I sought the strain along [001] under uniaxial stress at which the band gap of SiGe3Sn2N8 (Cm) reaches 1.639 eV within 0.020 eV, using r2SCAN calculations in VASP. I took the crystal structures from earlier relaxations performed with PBEsol. Calculations can be carried out only at the following settings: -2.4, -1.2, 0, +1.2 and +2.4 %.

I started the search at +1.2 %, which gave 1.461 eV.

The result is too low, but one point cannot show the direction of change, so I added a run at -1.2 %. This gave 1.627 eV. This is close enough to 1.639 eV to fall within the tolerance, so no further runs were needed.